Target: a density of 6.5 g/cm³ ± 0.3 g/cm³, among 13 crystals that contain molybdenum. Each density is calculated individually with r2SCAN in GPAW. The mean atomic mass is available for each candidate beforehand:

| candidate | structure | mean atomic mass (u) |
|---|---|---|
| AlIrMo6 | Pm-3 | 99.36 |
| TiNbMoSi6 | P2 | 45.03 |
| Ta2MoN3 | R32 | 83.31 |
| Mo2Si3Ge | Aem2 | 58.13 |
| CoPtMo2 | P3m1 | 111.48 |
| ZrIr2MoSi2 | Pmn2_1 | 104.63 |
| Ba2WMoO6 | Fm-3m | 65.04 |
| AuMo | CsCl type | 146.46 |
| TiMoGe4 | P2/c | 72.39 |
| RuMo | CsCl type | 98.51 |
| ZrMoSiC | R3m | 56.82 |
| Al5Mo | P6_322 | 38.48 |
| TaW3Mo2N6 | P3m1 | 84.03 |

Among crystals that contain molybdenum, a higher mean atomic mass has mostly gone with a higher density in earlier results. The search uses this to pick candidates. First, Al5Mo is calculated, giving a density of 4.2 g/cm³. Since the value is too low, we choose Mo2Si3Ge, whose mean atomic mass is higher at 58.13 u. The result is 7.0 g/cm³. From a linear estimate, the target lies at a mean atomic mass of about 54.62 u. Among the candidates left, ZrMoSiC is closest with 56.82 u, giving 6.5 g/cm³. The search ends with ZrMoSiC, at 6.5 g/cm³ against a target of 6.5 g/cm³, after three runs.